The task is to find the biaxial strain in the (100) plane at which the density of ReSnTe2S2 (Imm2) reaches 6.340 g/cm³, to within 0.008 g/cm³. Calculations with PBEsol in VASP 6.6.1 are used to answer it. For this study, calculations are possible at -0.5, 0, +0.5 and +1 % and at no other setting.

Starting at +1 %, the value obtained is 6.238 g/cm³. It is known that stretching a crystal usually lowers its density. As the present value is too low, the next run uses +0.5 %, which returns 6.288 g/cm³.

A straight line through the last two runs suggests -0.02 %. The nearest setting that can be used is 0 %, giving 6.340 g/cm³. That is close enough to the target, and the search stops at this point.